Sequential rVV10 calculations in VASP are used to identify, among 12 crystals that contain germanium, a crystal with a mean nearest-neighbour distance of 3.10 Å within 0.02 Å.

The following table lists the known mean atomic mass of each candidate.

| candidate | structure | mean atomic mass (u) |
|---|---|---|
| GeSnSeS | Pmc2_1 | 76 |
| ScGaGe2Te5 | P3m1 | 100 |
| Ge2SnPbSe4 | Pm | 98 |
| GePb3Se4 | Pm | 126 |
| GeSnSe2 | P4/mmm | 87 |
| ScGaGe2Se5 | P3m1 | 73 |
| NiGe | Pnma | 66 |
| ScGaGe2S5 | P3m1 | 47 |
| TaSiGe2 | P-4m2 | 89 |
| HfZnGe2O5 | P3m1 | 52 |
| GeBiSb3Te7 | P3m1 | 128 |
| GeBi2Sb2S7 | P3m1 | 80 |

Among crystals that contain germanium, previous calculations indicate that those with a higher mean atomic mass mostly have a larger mean nearest-neighbour distance, which is used to select the next candidate.

For HfZnGe2O5, the first candidate, the calculated mean nearest-neighbour distance is 2.05 Å.

The result is too low. Next is a crystal with a higher mean atomic mass: GeBiSb3Te7, with 128 u. It gives 3.09 Å.

This crystal meets the criterion. The search ends after two runs.